At which biaxial strain in the (0001) plane does ZnTe (P6_3mc) have a volume per atom of 28.4 Å³, within 0.1 Å³? To find out, we run PBEsol calculations in VASP at several settings. Here the available settings are -2, -1, 0, +1 and +2 %, and results exist for no others.

The search opens with a run at −2 %, which gives 27.2 Å³. As the value we have is too low, we use the fact that stretching a crystal usually gives it more volume to decide where to go next. This points to −1 %, for which the calculation gives 27.6 Å³. A linear estimate based on the last two runs gives about +1.0 %. The nearest possible setting, +1 %, yields 28.3 Å³. This meets the target of 28.4 Å³ within the tolerance, which ends the search.